Sought is the crystal among 12 crystals that contain tungsten with a mean nearest-neighbour distance of 2.401 Å, within 0.008 Å. The mean nearest-neighbour distance is calculated one candidate at a time with PBE+D3(BJ) in VASP.

The candidates are listed with their known mean atomic mass.

```
candidate   structure  mean atomic mass (u)
ZrWSe4          P-6m2                    98
W2TeSe3          P3m1                   122
W4Se5S3            Cm                   102
TiWMo2Se8          Pm                    88
ZrTaW2SeS7         Pm                    79
WMoP2I2         P-6m2                    99
VW3Se2S6         P3m1                    79
WMo3S8           Cmcm                    61
W2TeSe3          Imm2                   122
HfWSeS3          P3m1                    90
W4TeSe7            Pm                   118
NbWTe2SeS        P3m1                   107
```

The choice is guided by a trend seen in earlier results for crystals that contain tungsten: the mean atomic mass and the mean nearest-neighbour distance mostly rise together.

1. A mean nearest-neighbour distance of 2.615 Å is obtained for ZrWSe4, the first candidate.
2. The result is too high. WMo3S8, whose mean atomic mass is lower at 61 u, follows and gives 2.399 Å.

With two runs made in total, this crystal is identified as the one sought.